The question to be answered is at which biaxial strain in the (100) plane the density of CuSn3O4 (P4mm) reaches 6.002 g/cm³, within 0.010 g/cm³. It is answered by calculations with PBE+D3(BJ) in VASP 6.6.1. It is assumed that runs are possible at -2.4, -1.6, -0.8 and 0 % and at no other settings.

At 0 %, the calculation yields 5.918 g/cm³.

It is known that stretching a crystal usually lowers its density. With the current value too low, the setting is therefore moved to -0.8 %, and 6.003 g/cm³ is obtained.

This meets the target: at -0.8 %, the value is 6.003 g/cm³.